I need the biaxial strain in the (001) plane at which TaNb7C4N4 (C2) has a volume per atom of 11.44 Å³, with a tolerance of 0.01 Å³. To find it I ran MACE-MPA-0 calculations in MACE at several settings. Runs are available only at 0, +0.8, +1.6 and +2.4 %.

My first setting was 0 %, which gives 11.30 Å³.

Status: the value is too low. From physics, stretching a crystal usually gives it more volume. I therefore ran +1.6 % next, which returned 11.44 Å³.

That meets the target within tolerance. I ended the search after two runs.